On the biaxial strain in the (001) plane needed for a given band gap in LiHO (P4/nmm)

The question here is the biaxial strain in the (001) plane at which LiHO (P4/nmm) attains a band gap of 4.37 eV, within 0.01 eV, and it is answered by calculations with PBE+D3(BJ) in VASP 6.6.1. Runs could be performed at -1, 0, +1 and +2 % and at no other settings.

At +1 %, the first run yields 4.33 eV. Since the value is too low and a single run gives no direction, a second one follows at +2 %, yielding 4.29 eV. The last two runs, joined by a straight line, point to about 0.0 %. The closest available setting, 0 %, gives 4.37 eV. That result is within the tolerance, and no further runs were needed.